Among 12 crystals that contain aluminium, the workflow searches for one with a longitudinal speed of sound of 6.703 km/s within 0.100 km/s. The longitudinal speed of sound is obtained from MACE-MPA-0 calculations in MACE, one candidate at a time.

The following table gives the volume per atom of the candidates, as obtained in earlier calculations.

```
candidate       structure  volume per atom (Å³)
GaAlSb2              P3m1                 29.86
ZnAlPSe               R3m                 22.04
Al3InSbAs3            R3m                 26.25
AlRhRu               P3m1                 14.07
MnAlIn2O6           P-3m1                 11.73
AlGaBN3            C222_1                  9.11
Al2Ga2SbAs3            Pm                 24.85
Al3CoNiCu              Pm                 12.17
Al4CoCu              C2/m                 13.51
Al2In3P5              R3m                 24.14
ScAlAu       half-Heusler                 21.22
AlCuHg2Se4            I-4                 26.28
```

Earlier results for crystals that contain aluminium show that those with a larger volume per atom mostly have a lower longitudinal speed of sound. The next candidate is chosen with this in mind.

The first crystal to be calculated is Al2Ga2SbAs3, and the result is 4.811 km/s. To bring the value up, the next candidate should have a smaller volume per atom. The choice is Al4CoCu, at 13.51 Å³, which gives 6.143 km/s. Since the value is too low, a candidate with a smaller volume per atom is chosen next. This is MnAlIn2O6, whose volume per atom is 11.73 Å³, and its result is 6.704 km/s. This value matches 6.703 km/s within the tolerance, so this crystal is the one that was looked for.